**Identifying a crystal with the required mean nearest-neighbour distance among crystals of three elements**

From a set of 10 crystals of three elements, a crystal with a mean nearest-neighbour distance of 2.0628 Å is sought, with a tolerance of 0.0200 Å. The mean nearest-neighbour distance is computed for one candidate at a time using LDA in Quantum ESPRESSO 7.5.

The table below gives the known mean atomic mass of every candidate.

| candidate | mean atomic mass (u) |
|---|---|
| LaAlSe3 (cubic perovskite) | 81 |
| CuBS2 (I-42d) | 35 |
| CaTlCl3 (cubic perovskite) | 70 |
| VCoSn (half-Heusler) | 76 |
| Sc3AuN (Pm-3m) | 69 |
| Au2PbSe4 (I4_1/a) | 131 |
| LaCuO3 (cubic perovskite) | 50 |
| AlCo2Mo (P4/mmm) | 60 |
| Mn3ZnN (Pm-3m) | 49 |
| YCuO3 (cubic perovskite) | 40 |

The selection of candidates is guided by earlier results for crystals of three elements, in which a higher mean atomic mass mostly goes with a larger mean nearest-neighbour distance. For Sc3AuN, the first crystal considered, the calculation gives 2.3302 Å. Since the result exceeds the target, the next candidate should have a lower mean atomic mass. YCuO3, at 40 u, is selected and yields 2.0011 Å. The straight line through the two latest results reaches the target at a mean atomic mass near 45 u. Mn3ZnN, whose mean atomic mass of 49 u is the closest among those left, gives 1.9970 Å. Against the expected trend, Mn3ZnN lies further from the target than before. The mean atomic mass evidently does not determine the result alone, and the search proceeds. Being below the target, this result points to a crystal with a higher mean atomic mass. AlCo2Mo, whose mean atomic mass is 60 u, gives 2.4488 Å. From the last two results, a linear estimate indicates a mean atomic mass of approximately 51 u. The next candidate is therefore LaCuO3 (50 u), with the result 2.0492 Å. This is the crystal that was sought, and the search concludes here.